The aim was to find the biaxial strain in the (0001) plane that brings the mean nearest-neighbour distance of SiGe (wurtzite) to 2.4045 Å, within 0.0010 Å. The calculations used LDA in VASP 6.6.1. Only the settings 0, +1, +2 and +3 % can be computed.

A first calculation at +3 % yielded 2.4135 Å.
So far the result is too high. It is known that stretching a crystal usually moves its atoms apart. The search therefore moves to +1 %. There the value is 2.4046 Å.
This lies within the tolerance of the target value. No further runs are needed.